Using CHGNet 0.3.0 in the chgnet package, runs at several settings of the pressure are made until the mean nearest-neighbour distance of TaPb2BiO6 (P4/mmm) lies within 0.0020 Å of 2.1997 Å. The available settings are limited to 0, 3, 6 and 12 GPa.

The search begins at 0 GPa, with a result of 2.2464 Å.

Given that pressure usually brings the atoms closer together and that the present value is too high, the next run uses 3 GPa. Its result is 2.2335 Å.

A straight line through the two latest runs meets the target at roughly 10.9 GPa. The next run is therefore at 12 GPa, the nearest available setting, giving 2.1996 Å.

With this result inside the tolerance, the search is complete after three runs.

Below, the runs described in this section are listed in the order of execution.

| pressure (GPa) | mean nearest-neighbour distance (Å) |
|---|---|
| 0 | 2.2464 |
| 3 | 2.2335 |
| 12 | 2.1996 |